At which pressure does HgTe (zinc blende) attain a lattice parameter a of 6.48 Å, within 0.02 Å? r2SCAN calculations in GPAW address this. Runs are available at 0, 2, 4, 6 and 8 GPa and at no intermediate values.

Starting from 0 GPa, the result is 6.57 Å. At this stage the result is too high. It is known that pressure usually shortens the lattice parameters. The search therefore moves to 2 GPa, which yields 6.48 Å. This meets the target: at 2 GPa, the value is 6.48 Å, after two runs.